For CdO (rock salt), the share of Cd replaced by Hg is sought at which the lattice parameter a comes to 4.6887 Å within 0.0070 Å. The runs use PBEsol in the unnamed plane-wave code. Calculations are available only at the following settings: 0, 25, 50, 75 and 100 %.

The first run, at 75 %, gives 4.8017 Å.

A second run is needed to find the direction, since the value is too high. At 50 % it gives 4.7661 Å.

The last step went the right way but not far enough, so the next run is at 0 %. It gives 4.6903 Å.

The target of 4.6887 Å is thus met within the tolerance, and the search stops here.

The runs described above are listed below in the order in which they were made.

| share replaced (%) | a (Å) |
|---|---|
| 75 | 4.8017 |
| 50 | 4.7661 |
| 0 | 4.6903 |